Using CHGNet 0.3.0 in the chgnet package, we went through 8 crystals with the fcc structure one candidate at a time, looking for one with an elastic constant C44 of 100.7 GPa, within 3.0 GPa. For reference, the table below lists the volume per atom of each candidate, taken from earlier calculations.

```
candidate,volume per atom (Å³)
Au,18.150
Ir,14.563
Ru,13.969
Ag,17.985
Ni,10.750
Pd,15.444
Hf,22.388
Al,16.525
```

We are guided by earlier results for crystals with the fcc structure, in which a larger volume per atom mostly came with a lower elastic constant C44.

First in line is Al. Its elastic constant C44 is 11.4 GPa.

Since the value is too low, the next candidate should have a smaller volume per atom. We chose Ni, with 10.750 Å³, and found 99.7 GPa.

The result falls within the tolerance, so this is the crystal the search was after.